Which of the crystals that contain tantalum has the wanted longitudinal speed of sound

Of 10 crystals that contain tantalum, one is sought whose longitudinal speed of sound is 5.941 km/s, within 0.060 km/s. Runs use HSE06 in the unnamed plane-wave code, one candidate after another.

Values of mean nearest-neighbour distance for the candidates come from earlier calculations and are given below.

```
candidate,structure,mean nearest-neighbour distance (Å)
TaMoN2,Pmma,2.171
TaNbN,P4/nmm,2.224
Ta2Al3Co,R-3m,2.585
HfTa3C4,Pmmm,2.230
TaW2Mo3,P4/mmm,2.733
TaV3C4,Pm-3m,2.110
TaNb5,F-43m,2.848
TaC,rock salt,2.224
ZrTa3C4,Pmmm,2.232
Ba2TaGaO6,Fm-3m,2.168
```

Among crystals that contain tantalum, a larger mean nearest-neighbour distance has mostly gone with a lower longitudinal speed of sound in earlier results. The search uses this as a guide, within crystals that contain tantalum.

First candidate: HfTa3C4. It gives 6.737 km/s. Too high. The next candidate should have a larger mean nearest-neighbour distance, so Ta2Al3Co (2.585 Å) is tried. It gives 5.938 km/s. This is the crystal that was looked for, so the search ends here.